The question is at which share of Ge replaced by C the transverse speed of sound of Si5Ge6Sn (Cm) reaches 4.004 km/s, within 0.100 km/s. Calculations with PET-OMat-S in UPET are used to answer it. Only the settings 0, 16.7, 50, 83.3 and 100 % were available for the calculations.

Starting at 16.7 %, the calculation yielded 3.509 km/s. The value falls short of the target, and one run alone does not indicate the direction. A second run at 0 % gave 3.350 km/s.

A linear estimate from the last two results places the target near 69 %. The run at 83.3 %, the closest setting available, gave 5.221 km/s. The target is enclosed by the runs at 16.7 % and 83.3 %. A run at 50 %, which lies between them, gave 3.985 km/s. The target is thus met within the tolerance, and the search concludes.